The task was to find the pressure that brought the shortest interatomic distance of Re (hcp) to 2.746 Å, within 0.003 Å. Each run was a PBE calculation done in the unnamed plane-wave code. We restricted ourselves to -2, -1, 0, 3, 15, 30, 50, 75 and 100 GPa, because no calculations could be carried out at any other setting.

We started at 0 GPa and got 2.755 Å. At this point the value was too high. We knew that pressure usually brings the atoms closer together, so we chose 3 GPa as the next setting, on the side that this pointed to. It gave 2.748 Å. Since this was close enough to the target of 2.746 Å, no further runs were needed.